This entry determines the share of Ba replaced by Sr at which the band gap of BaO (rock salt) reaches 2.305 eV, within 0.070 eV, using PBEsol calculations in VASP. Runs exist for 0, 25, 50, 75 and 100 % only.

The first run, at 0 %, gives 1.832 eV. Too low a value at the very first setting, which lies at one end of the range, leaves settings on one side only. Of these, 25 % is tried next and gives 1.948 eV. The last step went the right way but not far enough, so the next run goes further, to 75 %. It gives 2.312 eV. Here the result is close enough to 2.305 eV to fall within the tolerance, which ends the search. By interpolation, the setting for exactly 2.305 eV is about 74.0 %.

All runs are collected in the following table, in the order carried out.

\begin{tabular}{lr}
\hline
share replaced (\%) & band gap (eV) \\
\hline
0 & 1.832 \\
25 & 1.948 \\
75 & 2.312 \\
\hline
\end{tabular}